At what pressure does AlCuAg (P3m1) reach a volume per atom of 13.53 Å³, within 0.04 Å³? I worked it out with LDA calculations in GPAW. Keep in mind that I can only compute at 0, 3, 6 and 9 GPa.

My first run was at 3 GPa, which gives 13.79 Å³.

At this point the value is too high. Since pressure lowers the volume per atom, I moved to 9 GPa, which gave 13.29 Å³.

Linearly, the last two runs point to about 6.1 GPa. I used 6 GPa, the nearest available setting, which comes out at 13.53 Å³.

That meets the target within the tolerance, after three runs.